Using GPAW 26.7.0 with PBE+D3(BJ), we search for the biaxial strain in the (100) plane that gives HfPtSe4 (C2/m) a density of 8.14 g/cm³, accepting any result within 0.01 g/cm³ of this value. Runs are available at 0, +1.2, +2.4 and +3.6 % and at no other setting.

Starting at 0 %, we obtain 8.40 g/cm³.
As the current result is too high and stretching a crystal usually lowers its density, the search continues on the side this indicates, with +2.4 %. That run gives 8.21 g/cm³.
From a straight line through the last two points, the target should lie at about +3.3 %. The closest setting that can be used is +3.6 %, which yields 8.13 g/cm³.
With this value inside the tolerance, the search is complete after three runs.